The aim is to identify the biaxial strain in the (001) plane for which the minimum direct gap of AlP (zinc blende) equals 4.013 eV to within 0.010 eV. This is addressed by calculations with VASP 6.6.1 at the G0W0@PBE level. Prior to these calculations, all structures had been relaxed with PBEsol. Runs are possible at -1, -0.5, 0, +0.5 and +1 % only, and no other settings were considered.

At 0 %, a value of 4.162 eV is obtained. As the value is too high and one run gives no indication of the direction to take, the calculation is repeated at -1 %, yielding 4.213 eV.

The direction of the last step proved wrong. A calculation at +1 %, on the other side, gives 4.012 eV. The result therefore agrees with the target of 4.013 eV within the tolerance, so no further runs were made. In total, three runs were required. An interpolation between the runs places the exact value of 4.013 eV at about +0.993 %.